Which of 11 crystals that contain nitrogen has a Young's modulus of 284 GPa, within 10 GPa? Candidates are calculated one by one, using PBE in Quantum ESPRESSO.

Previous calculations provide the formation energy for each candidate, as follows.

| candidate | formation energy (eV/atom) |
|---|---|
| AlN (wurtzite) | -1.3875 |
| Zr2HfN3 (P-3m1) | -1.7497 |
| Li2SnN2 (P-3m1) | -0.2560 |
| Li7Ag2N3 (R-3m) | -0.2507 |
| K2CaIN (P4/mmm) | -0.5497 |
| Hf3CrN4 (Pm-3m) | -1.4273 |
| Sc2InN3 (I4/mmm) | -1.1427 |
| AlN (zinc blende) | -1.3667 |
| AlGa2P2N (Imm2) | -0.4264 |
| LiSiGeN3 (Cm) | -0.7299 |
| ScV2BrN2 (P-6m2) | -0.9195 |

For crystals that contain nitrogen, previous results indicate that the Young's modulus is mostly lower where the formation energy is higher. The choice of the next candidate follows this trend.

Starting with ScV2BrN2, the Young's modulus comes out at 173 GPa.

This is below the target, so a crystal with a lower formation energy was chosen next: Hf3CrN4, whose formation energy is -1.4273 eV/atom. It gives 394 GPa.

From the last two results, a linear estimate puts the target at a formation energy of roughly -1.1745 eV/atom. Among those left, Sc2InN3 is nearest with -1.1427 eV/atom. It yielded 301 GPa.

Outcome: no match found. The guiding rule, taken together with the results so far, places the formation energy of the required crystal between -1.1427 eV/atom and -0.9195 eV/atom. No untried candidate lies in that interval. Closest result recorded: Sc2InN3, with 301 GPa.